At which biaxial strain in the (001) plane does LiFeP2O7 (P2_1) reach an in-plane stress of 1.8 GPa, within 0.3 GPa? We determine this by PBEsol calculations with VASP. Keep in mind that calculations are possible at -3, -1.5, +1.5 and +3 % and at no other settings.

Run 1 is made at +3 %. Result: 3.2 GPa. Known from physics: more stretching needs more tensile stress. With the current value too high, the search moves to +1.5 % and obtains 1.6 GPa. Since this value is within the tolerance, we stop here, after two runs.